# Search over share of Rb replaced by K for a chosen density of Rb2ClF (Pma2)

The density of Rb2ClF (Pma2) was to be brought to 2.2 g/cm³, within 0.1 g/cm³, by choosing the share of Rb replaced by K. Each run used PBE in GPAW. Runs were possible only at 0, 25, 75 and 100 %.

Run 1 was made at 100 % and gave 2.0 g/cm³. Run 1, at the end of the range, fell short of the target. The search therefore continued on the one remaining side with 75 %, which gave 2.2 g/cm³. The result fell inside the tolerance, so no further runs were made. The search took two runs.